**Share of O replaced by N required for a target gap between filled and empty levels in Al2O3 (C2/m)**

The question is which share of O replaced by N brings the gap between filled and empty levels of Al2O3 (C2/m) to 1.438 eV, with a tolerance of 0.040 eV. It is answered with PBEsol calculations in Quantum ESPRESSO. Results can be obtained for 0, 5.56, 8.33 and 16.67 %, and for no setting in between or beyond.

A first run at 0 % yields 4.542 eV.

The first run used the setting at one end of the range. Its value was too high. Only settings on one side are left, so 5.56 % is next. It gives 1.415 eV. With this result the target of 1.438 eV is met within the tolerance, after two runs in total.